# Which pressure gives Si2GeC (P-6m2) the desired lattice parameter c

Target: a lattice parameter c of 7.307 Å for Si2GeC (P-6m2), within 0.040 Å. Setting: pressure. Method: rVV10 in the unnamed plane-wave code. Calculations are available only at 0, 1, 2 and 3 GPa.

We start at 0 GPa. This gives 7.704 Å. The value so far is too high. Since pressure usually shortens the lattice parameters, the next run uses 2 GPa. It gives 7.057 Å. A straight line through the last two runs reaches the target at about 1.2 GPa. The nearest available setting is 1 GPa. It gives 7.324 Å. This is within the tolerance of the target, so the search stops.

Below, the runs appear in the order in which they were carried out.

| pressure (GPa) | c (Å) |
|---|---|
| 0 | 7.704 |
| 2 | 7.057 |
| 1 | 7.324 |